Tuning the density of TiNiSi (half-Heusler) by strain along [001] under uniaxial stress

At what strain along [001] under uniaxial stress does TiNiSi (half-Heusler) have a density of 5.344 g/cm³, within 0.006 g/cm³? Calculations with PBEsol in VASP answer this. Runs exist for -1.2, 0, +1.2 and +2.4 % only.

At +2.4 %, the starting point, the result is 5.275 g/cm³.

So far the result is too low, and stretching a crystal usually lowers its density. The search therefore moves to 0 %, which gives 5.331 g/cm³.

Moving further in the same direction, to −1.2 %, gives 5.359 g/cm³.

Settings −1.2 % and 0 % sit next to each other, and their results enclose 5.344 g/cm³ without either falling within the tolerance. Closest is 0 %, giving 5.331 g/cm³. A linear estimate puts the target at about −0.6 %.